At which share of Al replaced by Ga does the lattice parameter b of BaCaAl8 (Cmmm) come to 11.17 Å, within 0.02 Å? We determine this with PBE in GPAW. Only the settings 0, 12.5, 50, 75 and 100 % are open to calculation.

We start at 75 % and obtain 11.04 Å. To find the direction from a value that is too low, we add a run at 100 %, which yields 10.88 Å. The last two runs, joined by a straight line, point to about 55 %. At 50 %, the nearest available setting, the result is 11.18 Å. With this value inside the tolerance, no further run is needed.